For CsAuBr3 (I4/mmm), we look for the biaxial strain in the (001) plane that brings the band gap to 0.418 eV, within 0.010 eV. Each run uses r2SCAN in GPAW. The settings we can actually compute are -2.4, -1.6, -0.8 and 0 %, and that is the full list.

The first run, at 0 %, gives 0.645 eV.

Starting at an end of the range, we get a value that is too high. That leaves one direction to search in. −0.8 % comes next and gives 0.567 eV.

The linear estimate from the last two runs puts the target at about −2.33 %. So we go to −2.4 %, the nearest setting we have, which gives 0.419 eV.

We now hit 0.418 eV within the tolerance, which finishes the search after three runs.